The aim is to find, among 8 crystals that contain arsenic, one with a transverse speed of sound of 2.2 km/s, to within 0.1 km/s. Candidates are calculated one after another with PET-OMat-S, using UPET 0.3.1. The table below collects the volume per atom for every candidate, as found in earlier calculations.

| candidate | structure | volume per atom (Å³) |
|---|---|---|
| Al4Sb2AsP | P1 | 25.922 |
| Al3Ga3As2PN3 | P31m | 16.677 |
| Al3Ga3Sb4As2 | Cm | 27.816 |
| Nb3AsP2 | Fdd2 | 16.735 |
| Ga2InAsP2 | Cc | 23.506 |
| YAs | rock salt | 24.773 |
| AlIn5SbAs4P | Pm | 29.028 |
| Mg2Si2AsP3 | C2 | 21.870 |

Earlier results for crystals that contain arsenic show that those with a larger volume per atom mostly have a lower transverse speed of sound. This guides the choice of the next candidate.

1. For Mg2Si2AsP3, the first candidate, the result is 3.5 km/s.
2. Since the value lies above the target, we take AlIn5SbAs4P, whose volume per atom is larger at 29.028 Å³. Its result is 2.2 km/s.

That matches the target 2.2 km/s within the tolerance, and the search ends after two runs.